We want the bulk modulus of CaS (rock salt) to come to 68 GPa, within 1 GPa, and ask which share of Ca replaced by Mg achieves this. The answer comes from PBEsol calculations in VASP. Only the settings 0, 25, 50, 75 and 100 % are open to calculation, and no values in between can be tried.

The search opens with a run at 75 %, which gives 73 GPa. The value is too high, but from one run we cannot tell the direction. So we try 100 %, which gives 79 GPa.

A straight line through the last two runs reaches the target at about 54 %. The nearest setting available is 50 %, which gives 68 GPa. That is close enough to the target of 68 GPa, so we stop.